Search among crystals of three elements for a wanted volume per atom

The question was which of 11 crystals of three elements would give a volume per atom of 19.5 Å³, with a tolerance of 0.7 Å³. Candidates were calculated one after the other with SevenNet-l3i5 in SevenNet. The following table lists the mean atomic mass, already known for each candidate.

```
candidate              mean atomic mass (u)
Hg4TeS3 (I-42m)                      128.27
Ti3NbO8 (P6_3mc)                      30.37
CdAl2O4 (Cmcm)                        32.91
Ta7CrN8 (P-3m1)                       89.42
Ba2SO (Cc)                            80.68
EuSnN2 (P3m1)                         74.67
SrSnP (P4/nmm)                        79.10
CuAu2Ge3 (P-3m1)                     112.56
Ga4AgPt (P4/mmm)                      96.97
Fe5Co3Ni2 (Cmmm)                      57.34
LiAlSi (half-Heusler)                 20.67
```

We used a trend seen in earlier results for crystals of three elements: a higher mean atomic mass mostly went with a larger volume per atom. Fe5Co3Ni2 was taken first, and its volume per atom came out at 11.3 Å³. The result was below the target, and we moved to a higher mean atomic mass with Ga4AgPt (96.97 u), which gave 19.7 Å³. With this result close enough to 19.5 Å³, the search among the crystals was complete.